The question is which of 16 single layers reaches an electron affinity of 2.769 eV, within 0.100 eV. I compute the candidates one by one with LDA in CP2K. Earlier calculations provide the band gap for each candidate, as follows.

```
candidate    band gap (eV)
In12TeSe10S          1.649
PbTe                 1.065
Sn2BiSb3Te8          0.638
TiPbI3Cl3            1.218
ZrCl2                0.540
AlN                  3.427
Zr3Se4S2             0.422
GaGeTe               1.064
MnBi2Te2Se2          0.494
GeSnPI               1.015
GeSiC2               2.341
Bi2Sb2Se5S           0.572
ZrTiSn2Se8           0.360
Sn2SeS               0.925
InCl3                3.862
ZrNCl                1.900
```

I chose candidates with this in mind: among single layers, earlier results show that the electron affinity is mostly smaller where the band gap is larger.

1. Starting with MnBi2Te2Se2, I obtain an electron affinity of 4.624 eV.
2. That is too high, so I take a crystal with a larger band gap next: GeSiC2, with 2.341 eV. It gives 2.703 eV.

So this crystal is the one I was looking for, found after two runs.